Among 8 crystals of space group Pmn2_1, we are looking for one whose Young's modulus is 92.23 GPa, to within 5.00 GPa. Each candidate is calculated in turn with CHGNet 0.3.0 in the chgnet package.

For each candidate, the mean nearest-neighbour distance is already known from earlier calculations. The values are collected in the following table.

| candidate | mean nearest-neighbour distance (Å) |
|---|---|
| TiWO5 | 1.85 |
| ZrGeO4 | 1.98 |
| InAlN2 | 1.97 |
| VWO5 | 1.84 |
| MnNF | 1.93 |
| HfGeO4 | 1.97 |
| HfVO4 | 1.94 |
| GaInN2 | 2.01 |

For crystals of space group Pmn2_1, earlier results point to a simple trend: the mean nearest-neighbour distance and the Young's modulus tend to rise together, so a larger mean nearest-neighbour distance mostly means a higher Young's modulus. That trend guides our choice. The search opens with GaInN2, whose calculated Young's modulus is 116.83 GPa. Too high. The next candidate should have a smaller mean nearest-neighbour distance, so we pick ZrGeO4, with 1.98 Å, and get 203.66 GPa. The result for ZrGeO4 moved away from the target, against the rule of thumb, so mean nearest-neighbour distance is not all that matters. The search goes on. We are too high, which points to a crystal with a smaller mean nearest-neighbour distance. With 1.85 Å, TiWO5 fits, and it gives 117.22 GPa. We are too high, which points to a crystal with a smaller mean nearest-neighbour distance. With 1.84 Å, VWO5 fits, and it gives 91.03 GPa. That makes this crystal the one we wanted, and the search is done.